Finding the strain along [11-20] under uniaxial stress at which HfS2 (CdI2 type) reaches a target density

The task is to bring the density of HfS2 (CdI2 type) to 6.28 g/cm³, within 0.01 g/cm³, by changing the strain along [11-20] under uniaxial stress. Each run is a PET-OMat-S+D3(BJ) calculation in UPET. We can only run the calculation at -0.75, 0, +0.75 and +1.5 %. No other settings are available.

At +0.75 %, the first run gives 6.22 g/cm³. The last run gives a value that is too low. The next setting follows from the fact that stretching a crystal usually lowers its density. It is 0 %, and it gives 6.25 g/cm³. A straight line through the last two runs reaches the target at about -0.75 %. The nearest available setting is -0.75 %. It gives 6.28 g/cm³. The result lies within the tolerance of the target value. We stop.